The goal is a crystal with a band gap of 6.3 eV, within 0.2 eV, from a pool of 15 crystals of two elements. Calculations with PBE0, run in VASP, check the candidates one by one. The structures themselves come from an earlier relaxation with r2SCAN. The following table lists the known mean atomic mass of each candidate.

| candidate | structure | mean atomic mass (u) |
|---|---|---|
| BaSe3 | Cmcm | 94 |
| TiO2 | Pbcn | 27 |
| GaN | zinc blende | 42 |
| Y2O3 | Pbcn | 45 |
| HfO2 | C2/m | 70 |
| Ta2O5 | Pmmn | 63 |
| SiSn | P-6m2 | 73 |
| AlN | wurtzite | 20 |
| AlP | zinc blende | 29 |
| CdSe | P4_2/mnm | 96 |
| KCl | rock salt | 37 |
| GaP | zinc blende | 50 |
| ZrC | zinc blende | 52 |
| YN | rock salt | 51 |
| SnO2 | P4_2/nmc | 50 |

The search is guided by earlier results for crystals of two elements, in which a higher mean atomic mass usually came with a smaller band gap. Calculated first, CdSe yields a band gap of 2.3 eV. The value falls short, which calls for a lower mean atomic mass. Next comes ZrC, with 52 u, and it yields 1.6 eV. Contrary to the rule of thumb, ZrC lands further from the target, a sign that mean atomic mass alone does not decide the outcome. We go on. Since the result is too low, the search turns to AlN, whose mean atomic mass is lower at 20 u. Its result is 6.3 eV. That matches the target of 6.3 eV within the tolerance, so the search ends with this crystal.